This section looks for the strain along [100] under uniaxial stress that gives Si13Ge3 (Cm) a uniaxial stress of 3.113 GPa, within 0.300 GPa. All runs use PBE in GPAW 26.7.0. Calculations are available only at -2, -1, +1 and +2 %.

At −1 %, the first run gives −1.620 GPa. A result that is too low calls for a change of setting. The change is chosen because more stretching needs more tensile stress. +2 % is taken next. It yields 3.274 GPa. The tolerance is met. The search took two runs in total. The runs interpolate to about +1.90 % for a value of exactly 3.113 GPa.